# Finding a crystal with a given transverse speed of sound among crystals of space group R-3m

To find which of 13 crystals of space group R-3m reaches a transverse speed of sound of 3.9 km/s within 0.1 km/s, candidates are calculated in turn with SevenNet-0 in SevenNet 0.13.0.

The mean atomic mass of each candidate is known beforehand and appears in the table below.

```
candidate   mean atomic mass (u)
Co5Cu3                        61
Al4AgRhRu2                    65
Zr2Ti2VN5                     40
Ge2SeS                        64
CoW                          121
AlPd                          67
HfAlC2                        57
Nb2GeC                        68
Y3GaN4                        49
YGaN2                         47
Cs2Sc2SO3                     54
Eu2TeSe                      128
KBiTe2                       126
```

Earlier results for crystals of space group R-3m show that those with a higher mean atomic mass mostly have a lower transverse speed of sound. This trend guides the choice of the next candidate.

We begin with Nb2GeC, for which the calculation gives 2.6 km/s. Since the last result is too low, YGaN2 is chosen next for its lower mean atomic mass of 47 u. The calculation gives 2.2 km/s. The result for YGaN2 moved away from the target, contrary to the rule of thumb, so the mean atomic mass is evidently not all that counts. The search continues. As the result falls short of the target, we turn to a crystal with a lower mean atomic mass, namely Zr2Ti2VN5 (40 u), which yields 3.9 km/s. This crystal meets the requirement, and the search is complete after three runs.